Among 10 films with (110) faces, we look for one with an ionisation energy of 4.73 eV, within 0.10 eV. The ionisation energy is calculated with revPBE in SIESTA 5.4.2 for one candidate after another. The crystal structures used here had been relaxed beforehand with PBEsol. The band gap of each candidate is known from earlier calculations and is listed below.

| candidate | crystal structure | film | band gap (eV) |
|---|---|---|---|
| CdGeP2(110) | I-42d | 4.0 Å | 1.294 |
| Lu2Si2O7(110) | C2/m | 15.8 Å | 4.416 |
| HfSiO4(110) | I4_1/amd | 7.0 Å | 4.412 |
| BN(110) | – | 8 Å, B at the surface | 2.477 |
| ScInN2(110) | P4/mmm | 4.6 Å | 0.188 |
| Sc4InN5(110) | C2/m | 12.1 Å | 0.974 |
| InSb(110) | zinc blende | 6.9 Å | 0.235 |
| InAs(110) | zinc blende | 17.2 Å | 0.629 |
| ScN(110) | – | 10 Å, Sc at the surface | 0.433 |
| GaP(110) | zinc blende | 9.6 Å | 1.004 |

Among films with (110) faces, a larger band gap has mostly gone together with a higher ionisation energy in earlier results, and this guides our choice. The first candidate is Lu2Si2O7(110), and its ionisation energy comes out as 6.34 eV. The result is above the target. We therefore try BN(110), with a smaller band gap of 2.477 eV, and obtain 6.45 eV. The result for BN(110) moved away from the target, against the rule of thumb, so the band gap is not all that counts. We continue the search. Since we are above the target, we choose a crystal with a smaller band gap. InAs(110), at 0.629 eV, gives 4.70 eV. This is the crystal we were looking for, and the search ends here after three runs.